Goal: among 11 crystals that contain lutetium, find one whose shear modulus is 84.4 GPa within 2.0 GPa. Calculations use PBE in the unnamed plane-wave code, one crystal at a time. We already have the mean nearest-neighbour distance of every candidate from earlier calculations. The table shows them.

| candidate | mean nearest-neighbour distance (Å) |
|---|---|
| Lu2Sc6CN (Fm-3m) | 2.501 |
| Lu3ScAu4Sn4 (P-43m) | 2.854 |
| LuSc2AlO6 (R3) | 2.008 |
| LuAl2GaO6 (R3) | 1.943 |
| Lu3InS4 (Pm-3m) | 2.754 |
| LaLuRh6B4 (P6/mmm) | 2.362 |
| LuS (rock salt) | 2.692 |
| LuGa3 (Cu3Au type) | 2.980 |
| LuNbGe2O8 (I-4m2) | 1.833 |
| LuNbSiGeO8 (I-4m2) | 1.776 |
| LuHS (P4/nmm) | 2.437 |

Earlier results show a trend for crystals that contain lutetium. A larger mean nearest-neighbour distance usually comes with a lower shear modulus. We choose candidates with this in mind.

First candidate: Lu3InS4, with 31.8 GPa. That falls short. A smaller mean nearest-neighbour distance should help, so we take LuAl2GaO6 with 1.943 Å. It yields 85.3 GPa. That is the crystal we were after. The search ends.